The task is to find which of 9 crystals that contain silver has a bulk modulus of 153.24 GPa, within 8.00 GPa. For this, the bulk modulus of one candidate after another is calculated with r2SCAN, using the unnamed code. For each candidate, the formation energy has been calculated before. The values are as follows.

| candidate | formation energy (eV/atom) |
|---|---|
| Al2CoAg (Heusler) | −0.100 |
| YAg2B2C (I4/mmm) | −0.135 |
| NiCuAgSn (F-43m) | 0.053 |
| AgNbO3 (Fd-3m) | −2.008 |
| CuAgSb2 (P-3m1) | 0.082 |
| AgIrW2 (Pmm2) | 0.275 |
| Ag4Br3Cl (P-43m) | −0.534 |
| AgIrWMo (Pmm2) | 0.218 |
| AlNi2AgTe4 (I-42m) | −0.178 |

Earlier results for crystals that contain silver show that those with a higher formation energy mostly have a higher bulk modulus. This is used to guide the choice of the next candidate. First, AgIrW2 is calculated, and a value of 285.20 GPa is found. The result lies above the target. For this reason Ag4Br3Cl is taken next, as its formation energy is lower (−0.534 eV/atom). A value of 32.83 GPa is obtained. A linear estimate from the last two results gives a formation energy of about −0.148 eV/atom for the target. Among those left, YAg2B2C is nearest with −0.135 eV/atom. It gives 138.47 GPa. If a straight line is drawn through the last two results, the target is expected at a formation energy of about −0.079 eV/atom. The closest candidate left is Al2CoAg (−0.100 eV/atom), for which 149.37 GPa is obtained. The target, 153.24 GPa, is met within the tolerance, so the search ends with this crystal after four runs.